**Setting the lattice parameter c of MoP (WC type) by adjusting the pressure**

Which pressure brings the lattice parameter c of MoP (WC type) to 3.1868 Å, within 0.0010 Å? PBE calculations in Quantum ESPRESSO 7.5 give the answer. The only available settings are 0, 2.5, 5 and 10 GPa.

A first run at 10 GPa yields 3.1669 Å.

The current result is too low. This points to 2.5 GPa, because pressure usually shortens the lattice parameters, and the run at 2.5 GPa gives 3.1861 Å. With this result inside the tolerance, the search is complete.